Density of CaMgHfGe2 (Cmmm) as a function of biaxial strain in the (001) plane

At which biaxial strain in the (001) plane does the density of CaMgHfGe2 (Cmmm) come to 6.170 g/cm³, within 0.010 g/cm³? The question is addressed by calculations with MACE-MPA-0, carried out in MACE 0.3.16. Because the runs were restricted to -2, -1, 0, +1 and +2 %, intermediate settings are not considered here.

The search begins at −1 %, where the result is 6.240 g/cm³. It is known that stretching a crystal usually lowers its density. With the current value too high, the search therefore continues at +1 %, where the result is 6.099 g/cm³. According to a linear estimate from the last two runs, the target lies at about 0.0 %. A run at the nearest available setting, 0 %, gives 6.169 g/cm³. In total three runs were needed, as this result falls within the tolerance.